Calculations with r2SCAN, run in the unnamed plane-wave code, are made one candidate at a time to find which of 9 films that contain barium reaches a density of states near the Fermi level of 0.57 states/eV per atom, within 0.01 states/eV per atom.

Earlier calculations give the mean nearest-neighbour distance for every candidate, as shown in the table.

```
candidate            crystal structure                     film  mean nearest-neighbour distance (Å)
Ba3Ni3Br4F14(11-20)                  –  11 Å, Br at the surface                               2.0112
BaZnGaPt(11-20)                    R3m                    8.8 Å                               2.6966
BaPt4Si4(001)                     I4/m                    6.9 Å                               2.4731
BaPdSiGe2(100)                    I4mm                    4.5 Å                               2.6545
BaCu4As2(10-10)                   R-3m                    3.6 Å                               2.4600
Ba6Ca4Pd5O15(100)                    –  10 Å, Ca at the surface                               2.1885
Ba3Ni3Cl4F14(11-20)                  –  11 Å, Cl at the surface                               2.0208
Ba3IrSeO5(010)                       –  12 Å, Se at the surface                               2.1909
BaMo3Te3(0001)                  P6_3/m                    9.1 Å                               2.8000
```

The choice here is guided by earlier results for films that contain barium: a larger mean nearest-neighbour distance mostly comes with a higher density of states near the Fermi level. Calculating Ba6Ca4Pd5O15(100) first gives a density of states near the Fermi level of 0.24 states/eV per atom. The result lies below the target. The next candidate therefore has a larger mean nearest-neighbour distance: BaZnGaPt(11-20), at 2.6966 Å, which gives 0.61 states/eV per atom. A linear estimate based on the last two results points to a mean nearest-neighbour distance of about 2.6417 Å, and BaPdSiGe2(100), the nearest remaining candidate at 2.6545 Å, yields 0.57 states/eV per atom. This crystal meets the target within the tolerance, which ends the search after three runs.